### Finding a crystal with a wanted minimum direct gap among crystals of space group Pmn2_1

We want to find, among 13 crystals of space group Pmn2_1, one with a minimum direct gap of 1.03 eV give or take 0.05 eV. Each candidate is calculated in turn using GPAW with r2SCAN. We started from structures that had been relaxed with PBEsol. We already have the mean atomic mass of all candidates. Here it is:

```
candidate  mean atomic mass (u)
CdPbTe2                  143.70
LiCuBr2                   57.57
CuBiPCl                   84.74
FeAsCl                    55.41
LiGaS2                    35.20
InAlN2                    42.45
AgBiPCl                   95.82
FeTeSe                    87.47
Ga2AsP                    61.34
Si3Ge                     39.22
AlGaSe3                   66.72
GaAlN2                    31.18
CdPbSe2                  119.39
```

The search draws on a trend seen in earlier results for crystals of space group Pmn2_1: a higher mean atomic mass mostly comes with a smaller minimum direct gap. The first candidate is AgBiPCl, and its minimum direct gap comes out at 0.75 eV. That is too low, so we move to a crystal with a lower mean atomic mass: CuBiPCl, at 84.74 u. It gives 0.94 eV. We need to go up, so we try AlGaSe3, whose mean atomic mass of 66.72 u is lower. The calculation gives 1.05 eV. This is the crystal we were looking for, and the search ends here.